Biaxial strain in the (001) plane needed for a target density of TaWMo2 (P2/m)

For TaWMo2 (P2/m), the density depends on the biaxial strain in the (001) plane. Runs with SevenNet-l3i5 in SevenNet 0.13.0 find the biaxial strain in the (001) plane that gives 14.17 g/cm³, within 0.02 g/cm³. The available settings are -2, -1, 0, +1 and +2 %. No other setting can be run.

Start at 0 %. The run gives 14.04 g/cm³. Result so far: too low. From physics, stretching a crystal usually lowers its density. The search therefore continues with −2 %, which gives 14.26 g/cm³. The last two runs define a straight line. It meets the target near −1.2 %. The closest setting is −1 %, which gives 14.16 g/cm³. This is close enough. The search stops.

The runs are collected in the table below. The order is that of execution.

\begin{tabular}{lr}
\hline
strain (\%) & density (g/cm³) \\
\hline
0 & 14.04 \\
-2 & 14.26 \\
-1 & 14.16 \\
\hline
\end{tabular}